Matching the minimum direct gap of W3MoO12 (P4) to a target through the biaxial strain in the (001) plane

We searched for the biaxial strain in the (001) plane that brings the minimum direct gap of W3MoO12 (P4) to 0.741 eV within 0.030 eV, using PBE in the unnamed code. We can run at -3, -2, -1 and 0 % and at no other setting.

Starting at -3 %, we obtain 1.053 eV.

Since the first run was already at an end of the range and came out too high, all remaining settings lie on one side. -1 % is next and gives 0.733 eV. That matches 0.741 eV within tolerance, so the search stops here, after two runs.